A minimum direct gap of 0.71 eV is wanted, within 0.10 eV. The candidates are 15 crystals of four elements. Each is calculated in turn, with PBEsol in Quantum ESPRESSO 7.5. Known values of mean atomic mass are given for all candidates in the following table.

| candidate | structure | mean atomic mass (u) |
|---|---|---|
| Sr2HfPbO6 | I4/m | 66 |
| SrCaTi2O6 | Fm-3m | 32 |
| Na2ScAuF6 | Fm-3m | 40 |
| AlGa6InN8 | P-42m | 42 |
| YSc3InN5 | R3m | 41 |
| Sr2NbGaO6 | Fm-3m | 43 |
| MgAlGaO4 | R3m | 26 |
| Al2GaB3N6 | P31m | 20 |
| Ba2TaBiO6 | Amm2 | 76 |
| Al3GaB2N6 | P31m | 21 |
| Cs4HfTiCl12 | R-3m | 66 |
| Zn4TeSeS2 | Pmm2 | 67 |
| RbKMg2F6 | P4/mmm | 29 |
| AlGaSbP | P3m1 | 62 |
| K5AuI2O2 | Pbam | 68 |

For crystals of four elements, earlier results indicate that a higher mean atomic mass mostly goes with a smaller minimum direct gap. The candidates are chosen with this in mind.

The first choice is Sr2HfPbO6, with a result of 2.38 eV. The value is too high. The next candidate, Ba2TaBiO6, has a higher mean atomic mass (76 u). For it, 0.74 eV is obtained. This is the crystal that was looked for, and the search ends.